The question here is which of 8 crystals of space group Imm2 has an effective electron mass of 0.353 mₑ, to within 0.010 mₑ. I calculated the effective electron mass of the candidates one after another with WC, using SIESTA 5.4.2. The crystal structures were relaxed beforehand with PBEsol. The minimum direct gap of every candidate is known from earlier calculations and is given in the following table.

```
candidate     minimum direct gap (eV)
ZnCdHgTe3                       0.407
Al2Ga3Sb3As2                    0.327
Si2GeSn3N8                      0.851
Al5SbAs2P2                      0.976
YScInN3                         1.451
YScGaN3                         1.547
Ga5SbAs2P2                      0.458
YScBN3                          0.761
```

Within crystals of space group Imm2, earlier calculations show that the effective electron mass mostly rises together with the minimum direct gap, such that a larger minimum direct gap means a larger effective electron mass. The search followed this trend.

1. I started the search with YScInN3, whose effective electron mass came out as 0.373 mₑ.
2. The value exceeds the target. I therefore chose a candidate with a smaller minimum direct gap, namely Al5SbAs2P2 (0.976 eV), and obtained 0.353 mₑ.

This agrees with 0.353 mₑ within the tolerance, so no further candidates needed to be examined.